The aim is to find the strain along [001] under uniaxial stress at which NiCuPd2Sn4 (C2/m) has a transverse strain of -0.96 %, within 0.10 %. The runs use r2SCAN in the unnamed code. The possible settings are -2.4, -1.2, +1.2 and +2.4 %. Values between them were not calculated.

The first run, at -1.2 %, gives 0.48 %. The last result was too high. In general, a crystal that is stretched in one direction usually shrinks across it. This led to +2.4 % as the next setting, with a result of -0.94 %. This is close enough to the target. The search took two runs in all.